## Screening crystals that contain silicon for a target effective electron mass

There are 12 crystals that contain silicon. We need one with an effective electron mass of 0.602 mₑ within 0.010 mₑ. Each candidate is run separately with PBEsol in CP2K 2026.2. The crystal structures were relaxed beforehand with r2SCAN.

The table lists the band gap for each candidate, from earlier calculations.

<table>
<tr><th>candidate</th><th>band gap (eV)</th></tr>
<tr><td>SiGeO4 (P-42_1m)</td><td>2.9</td></tr>
<tr><td>Hf2SiSnO8 (Immm)</td><td>2.6</td></tr>
<tr><td>SiO2 (P6_3/mmc)</td><td>5.5</td></tr>
<tr><td>SiGeO4 (I4_1md)</td><td>3.0</td></tr>
<tr><td>MgCdSiGeO6 (R3)</td><td>3.0</td></tr>
<tr><td>HfCd4SiO8 (P2/m)</td><td>1.0</td></tr>
<tr><td>Si2GeO6 (C2)</td><td>4.8</td></tr>
<tr><td>HfSiGe2O8 (Cmmm)</td><td>2.2</td></tr>
<tr><td>SnSiO4 (I-4)</td><td>3.5</td></tr>
<tr><td>SiGeO4 (P2_1/c)</td><td>2.9</td></tr>
<tr><td>Si3Sn3N8 (P-6)</td><td>1.7</td></tr>
<tr><td>Si2Ge3Sn (Cc)</td><td>0.3</td></tr>
</table>

For crystals that contain silicon, earlier results show a trend: those with a larger band gap mostly have a larger effective electron mass. The search uses this.

Hf2SiSnO8 is calculated first and gives 0.374 mₑ. Too low, so we look for a larger band gap. SiO2 has 5.5 eV. It gives 0.604 mₑ. This crystal fits the target 0.602 mₑ. The search ends here, after two runs.